**Screening crystals that contain oxygen by density**

I am looking for a crystal among 16 crystals that contain oxygen whose density is 5.4 g/cm³, within 0.3 g/cm³. Each candidate is calculated in turn with PBE+D3(BJ) in GPAW 26.7.0. Here is the mean atomic mass of each candidate, known beforehand.

| candidate | structure | mean atomic mass (u) |
|---|---|---|
| ZrCdBr2O2 | P4mm | 65.9 |
| CdSnO2 | Pmm2 | 65.8 |
| AuBiO2 | P3m1 | 109.5 |
| ZrRe2O8 | P-3m1 | 53.8 |
| As5P3O12 | P1 | 33.0 |
| Ga2O3 | R-3c | 37.5 |
| Mg4SiSnO8 | F-43m | 26.6 |
| HfSb2H2O6 | P-3m1 | 47.3 |
| AlBiO3 | cubic perovskite | 56.8 |
| SrGeCO | P3m1 | 47.1 |
| K2Sn2O3 | R-3m | 51.9 |
| Se5O | C2 | 68.5 |
| BPO4 | I-4 | 17.6 |
| AgSbTeO | P3m1 | 93.3 |
| BPO4 | I222 | 17.6 |
| CdAu2GeO4 | P-3m1 | 80.4 |

Earlier results for crystals that contain oxygen show that those with a higher mean atomic mass mostly have a higher density. This guides the choice of the next candidate.

First candidate: BPO4 (I222), with a density of 2.5 g/cm³.

The value falls short, so I move to K2Sn2O3, where the mean atomic mass is higher (51.9 u). It gives 4.1 g/cm³.

A linear estimate from the last two results gives a mean atomic mass of about 79.8 u. The closest remaining candidate is CdAu2GeO4 (80.4 u). Its result is 9.8 g/cm³.

The last two results, on a straight line, call for a mean atomic mass near 58.4 u. AlBiO3 comes closest with 56.8 u and gives 8.8 g/cm³.

Above target. The next choice is ZrRe2O8, with a lower mean atomic mass of 53.8 u, giving 5.4 g/cm³.

With this, the crystal that meets the target of 5.4 g/cm³ is found, and the search ends.